Task: find which of 15 crystals of three elements has a band gap of 8.0 eV, within 0.3 eV. Band gap is calculated one candidate at a time with HSEsol in VASP 6.6.1. Geometries come from an earlier relaxation with PBEsol.

The table gives the known mean atomic mass of every candidate.

| candidate | mean atomic mass (u) |
|---|---|
| Al2CS (R3m) | 24.5 |
| BaPbO3 (cubic perovskite) | 78.5 |
| HfGeO4 (P2/c) | 52.5 |
| K2TiF6 (P-3m1) | 26.7 |
| Al3SbN2 (P3m1) | 38.5 |
| MgSiO3 (R-3) | 20.1 |
| AlSbP2 (P-4m2) | 52.7 |
| NaHO (R3m) | 13.3 |
| LiHF2 (R-3m) | 11.5 |
| NaZnAs (P4/nmm) | 54.4 |
| MgAs2O6 (P4_2/mnm) | 30.0 |
| ZnSiN2 (P3m1) | 30.4 |
| YbIn2Sb2 (P-3m1) | 129.2 |
| Ga3PN2 (P6_3mc) | 44.7 |
| Ga2CdS4 (I-4) | 54.3 |

The choice is guided by earlier results for crystals of three elements: where the mean atomic mass is higher, the band gap is mostly smaller.

Candidate one, AlSbP2, yields 0.0 eV. The value is too low. LiHF2, whose mean atomic mass is lower at 11.5 u, gives 10.4 eV. A straight-line estimate gives a mean atomic mass of about 21.0 u. Of the remaining candidates, MgSiO3 at 20.1 u is nearest. Result: 7.9 eV. That meets the target within the tolerance. This crystal is the one sought, and the search ends here.